The question for PbTe (rock salt) is at which pressure its band gap reaches 0.37 eV, within 0.03 eV. I am answering it with LDA calculations in the unnamed plane-wave code. My runs are restricted to -2, -1, 0, 0.9, 2.1, 4.5, 9 and 15 GPa.

At 2.1 GPa I get 0.48 eV.

That is too high, but from one run I cannot yet say which way the setting should change. A second run at 4.5 GPa gives 0.38 eV.

With that, the target of 0.37 eV is met within the tolerance, after two runs in total.